### Screening crystals that contain oxygen for a target mean nearest-neighbour distance

Among 11 crystals that contain oxygen, the search looks for one with a mean nearest-neighbour distance of 1.960 Å, within 0.020 Å. Each candidate is calculated separately with SevenNet-l3i5 in SevenNet 0.13.0.

Each candidate's mean atomic mass is available in advance and appears in the table below.

| candidate | structure | mean atomic mass (u) |
|---|---|---|
| ZrTiSi2O8 | I-4m2 | 27 |
| CeO2 | fluorite | 57 |
| SiO2 | Cc | 20 |
| Al2CuHgO4 | P-6m2 | 48 |
| ZrSiSn2O8 | Cm | 40 |
| ZnGe2O5 | Cmcm | 36 |
| SnO2 | I4_1/amd | 50 |
| Na2HIO | Pnma | 38 |
| ZrHfGeSnO8 | Pm | 49 |
| Zr3SnO8 | Pm-3m | 43 |
| K8NbGaO8 | C2/m | 34 |

The choice of candidate follows a trend from earlier results for crystals that contain oxygen: where the mean atomic mass is higher, the mean nearest-neighbour distance is mostly larger as well.

Calculation of ZrSiSn2O8 comes first and gives 1.812 Å. With the value too low, Al2CuHgO4 follows, with a higher mean atomic mass of 48 u. It yields 1.960 Å. This crystal meets the target of 1.960 Å, found after two runs.